The thickness of a film with (110) faces at which RbBr (CsCl type) attains a given minimum direct gap

The question is at which thickness of a film with (110) faces the minimum direct gap of RbBr (CsCl type) reaches 5.632 eV, within 0.006 eV. Calculations with PBE0@PBE in GPAW 26.7.0 answer it. All structures used here had previously been relaxed with PBEsol. Calculations are available only at 8.6, 11.5, 14.4 and 17.3 Å.

At 8.6 Å, the first run yields 5.505 eV. The value from the first run, made at an extreme setting, lies below the target. With the search thus confined to one side, 14.4 Å follows and gives 5.612 eV. The step moved toward the target without reaching it. Going further, to 17.3 Å, gives 5.633 eV. This lies within the tolerance, and the search ends after three runs.